# A search among crystals of space group R-3m that contain selenium for a given density

The question is which of 12 crystals of space group R-3m that contain selenium has a density of 6.0 g/cm³, within 0.1 g/cm³. The density is calculated with PBE in GPAW 26.7.0, one candidate at a time. The mean atomic mass of each candidate is already known and is listed below.

| candidate | mean atomic mass (u) |
|---|---|
| Sn2SeS | 87 |
| CdPbSe2 | 119 |
| Ge2SeS | 64 |
| Pb2SeS | 131 |
| MnSe | 67 |
| SrMgSe2 | 67 |
| HgSbSe2 | 120 |
| Mg2SeS | 40 |
| SrPbSe2 | 113 |
| CsPt2Se3 | 127 |
| NaYSe2 | 67 |
| CaPbSe2 | 101 |

Among crystals of space group R-3m that contain selenium, a higher mean atomic mass has mostly come with a higher density in earlier results, which guides the selection. Starting with MnSe, the result is 5.7 g/cm³. This result is too low, so a crystal with a higher mean atomic mass is taken next: Sn2SeS, with a mean atomic mass of 87 u. It gives 5.5 g/cm³. Contrary to the rule of thumb, Sn2SeS lies further from the target, which shows that the mean atomic mass does not decide alone. The search continues. Since the result is too low, CaPbSe2 is taken next, with its higher mean atomic mass of 101 u. It gives 5.9 g/cm³. The result meets the target of 6.0 g/cm³ within the tolerance, so this is the crystal sought.